# Which strain along [100] under uniaxial stress brings Ta10Si3Ge3 (Fmm2) to the wanted volume per atom?

The task is to find the strain along [100] under uniaxial stress that brings the volume per atom of Ta10Si3Ge3 (Fmm2) to 16.436 Å³, within 0.010 Å³. Calculations with PET-OMat-S in UPET answer it. At present the workflow accepts just the settings -1, 0, +1 and +2 %.

The first result is 16.513 Å³, at +1 %. The result so far is too high. Since stretching a crystal usually gives it more volume, the search moves to -1 %, which gives 16.354 Å³. A straight line through the last two runs reaches the target at about 0.0 %. The nearest available setting is 0 %, and it gives 16.432 Å³. This lies within the tolerance, and the search closes after three runs.